Among 10 crystals of space group Imm2, one with a Debye temperature of 531.5 K, within 20.0 K, was sought. Candidates were calculated one after another with SevenNet-0, using SevenNet 0.13.0.

The following table lists the volume per atom of every candidate, as obtained in earlier calculations.

| candidate | volume per atom (Å³) |
|---|---|
| AlGa3InSb5 | 31.366 |
| AlGa3InP5 | 21.838 |
| AlGa3InAs5 | 24.835 |
| AlGa3InN5 | 12.282 |
| ZrTi2NbO8 | 11.780 |
| ZrAu7Pt | 18.125 |
| HfSiGePbO8 | 11.081 |
| Mg2Zn3O5 | 12.379 |
| Cd2HgS3 | 26.576 |
| Co3Pd | 12.225 |

Among crystals of space group Imm2, a larger volume per atom had mostly gone with a lower Debye temperature in earlier results. The choice was guided by this.

The first candidate was AlGa3InP5, whose Debye temperature came out as 329.3 K.

The value lay below the target, so Mg2Zn3O5, with a smaller volume per atom (12.379 Å³), followed. It gave 445.5 K.

The result was too low, so a crystal with a smaller volume per atom was taken next: HfSiGePbO8, whose volume per atom is 11.081 Å³. It gave 517.7 K.

This was the crystal sought, and the search ended after three runs.